The biaxial strain in the (001) plane that gives CaCu2O2 (I4_1/amd) a chosen minimum direct gap

Runs with PBE in Quantum ESPRESSO search for the biaxial strain in the (001) plane that brings the minimum direct gap of CaCu2O2 (I4_1/amd) to 1.394 eV, within 0.010 eV. Runs are possible only at -2, -1, 0, +1 and +2 %.

The first run, at 0 %, gives 1.512 eV. The value exceeds the target. To find the direction, a second run is made at +1 %. Result: 1.577 eV. By a linear estimate, the target lies near -1.8 %. The next run uses the nearest setting, -2 %, and returns 1.395 eV. This lies within the tolerance. Done in three runs.

For reference, the runs in the order they were carried out:

```
strain (%)  minimum direct gap (eV)
0                             1.512
1                             1.577
-2                            1.395
```